## Strain along [111] under uniaxial stress required for a target volume per atom of BAs (zinc blende)

At which strain along [111] under uniaxial stress does the volume per atom of BAs (zinc blende) reach 14.094 Å³, within 0.030 Å³? Calculations with PBE+D3(BJ) in VASP 6.6.1 answer this. The choice of setting is restricted to 0, +1.5, +3 and +4.5 %.

First run: 0 %, with 13.582 Å³. With the value too low and given that stretching a crystal usually gives it more volume, the next run uses +1.5 %. It gives 13.747 Å³. By a straight line through the last two results, the target lies at about +4.7 %. Run at the nearest setting, +4.5 %: 14.092 Å³. The result is within the tolerance, so the search stops here, after three runs.